The task is to find which of 13 crystals that contain gallium has a minimum direct gap of 1.516 eV, within 0.070 eV. The minimum direct gap is calculated for one candidate at a time, with r2SCAN+D3(BJ) in VASP.

For each candidate, the volume per atom is known from previous calculations. The table collects these values.

```
candidate,structure,volume per atom (Å³)
GaInO3,Cmc2_1,12.34
AlGa4As4P,I-4m2,21.97
GaSbTeSe2,R3m,26.37
TaGaSe2S2,Pm,22.70
Ga8Te3Se5,P3m1,26.64
Al4GaSb2As3,I-4m2,24.92
Ga2In4TeSe5,Cm,28.84
Ga6InSb7,Imm2,29.24
Ga2SbAs,P-4m2,25.37
Ga3InS4,P3m1,22.58
GaS,P6_3mc,21.44
Ga3SbAsP,Imm2,23.43
Al3GaSb2P2,P-4m2,24.17
```

The candidates are crystals that contain gallium. For such crystals that contain gallium, earlier results link a larger volume per atom with a smaller minimum direct gap in most cases. The choice relies on this link.

GaS is calculated first. Its minimum direct gap is 2.240 eV. That is too high. The next candidate has a larger volume per atom. It is Ga8Te3Se5, with a volume per atom of 26.64 Å³. It gives 0.852 eV. A linear estimate from the last two results points to a volume per atom near 24.15 Å³. The closest candidate left is Al3GaSb2P2, with 24.17 Å³. Its result is 1.070 eV. The value falls short. A smaller volume per atom should help. AlGa4As4P has 21.97 Å³ and gives 1.510 eV. This crystal is the one sought. The search ends.